The question here concerns EuTiO3 (cubic perovskite): for what biaxial strain in the (110) plane is its in-plane stress equal to -9.5 GPa, within 0.9 GPa? I address it with PBEsol, as implemented in VASP. The available data are limited to the settings -2.4, -1.2, +1.2 and +2.4 %.

A first calculation at -1.2 % yields -4.6 GPa.

It is known that more stretching needs more tensile stress. With the current value too high, this points me towards -2.4 %, where the result is -9.5 GPa.

This lies within the tolerance of the target, so I end the search here, after two runs.